### Which of the films with (110) faces that contain selenium has the electron affinity we need

Among 14 films with (110) faces that contain selenium, the aim was to find one whose electron affinity is 4.069 eV, give or take 0.100 eV. Each candidate was calculated in turn with HSE06@PBE, using GPAW 26.7.0. The crystal structures themselves come from an earlier relaxation with PBE. From earlier calculations, the band gap of each candidate is as follows:

| candidate | crystal structure | film | band gap (eV) |
|---|---|---|---|
| Cd5Te3Se2(110) | – | 12 Å, Se at the surface | 1.574 |
| GeSe2(110) | I-42d | 8.6 Å | 2.420 |
| SiSe2(110) | I-42d | 6.3 Å | 2.762 |
| Pb2SeS(110) | P4/mmm | 6.1 Å | 1.963 |
| NaLiSe(110) | – | 10 Å, Li at the surface | 3.117 |
| Cd3TeSe2(110) | – | 13 Å, Te at the surface | 1.537 |
| Na2Se(110) | antifluorite | 9.7 Å | 2.849 |
| Zn2TeSe(110) | – | 9 Å, Se at the surface | 2.072 |
| CaSeO3(110) | Pnma | 5.2 Å | 6.007 |
| Hg3TeSe2(110) | – | 7 Å, Se at the surface | 0.985 |
| Hg3Te2Se(110) | – | 14 Å, Se at the surface | 0.499 |
| ZnSe2(110) | Pa-3 | 4.5 Å | 1.972 |
| Si5Se2S8(110) | – | 10 Å, Se at the surface | 3.135 |
| ZnSe(110) | zinc blende | 8.1 Å | 2.755 |

Within films with (110) faces that contain selenium, earlier results point to a smaller electron affinity for those with a larger band gap in most cases, so I used that as a guide.

1. The search began with Na2Se(110), giving 2.412 eV.
2. Too low, so I moved to a crystal with a smaller band gap, namely Hg3Te2Se(110) (0.499 eV), which gave 5.013 eV.
3. A straight line through the last two results puts the target at a band gap of about 1.352 eV. Of those left, Cd3TeSe2(110) comes nearest with 1.537 eV, and it gave 4.201 eV.
4. A linear estimate based on the last two runs points to a band gap of about 1.706 eV, so I took Cd5Te3Se2(110), whose band gap of 1.574 eV is the nearest remaining. It gave 4.258 eV.
5. With Cd5Te3Se2(110) the search went backwards, despite the rule of thumb, so the band gap evidently isn't everything. Being above the target, this pointed towards a larger band gap, so I took ZnSe2(110) next, with a band gap of 1.972 eV, and got 3.981 eV.

So this is the crystal in question, and the search ended after five runs.